### Choosing the share of In replaced by Ga for a target bulk modulus in InAs (rock salt)

This section looks for the share of In replaced by Ga that brings the bulk modulus of InAs (rock salt) to 76.77 GPa within 0.50 GPa. Each run is an r2SCAN calculation in VASP. The available settings are 0, 25, 50, 75 and 100 %. Nothing in between can be computed.

At 100 %, our first calculation gives 83.51 GPa. The first run, at the outermost setting, gave a value that is too high. With that, the search can only move in one direction. Next comes 50 %, with a result of 76.49 GPa. That falls within the tolerance, so the search is finished. For the record, interpolation between runs gives about 52.0 % for exactly 76.77 GPa.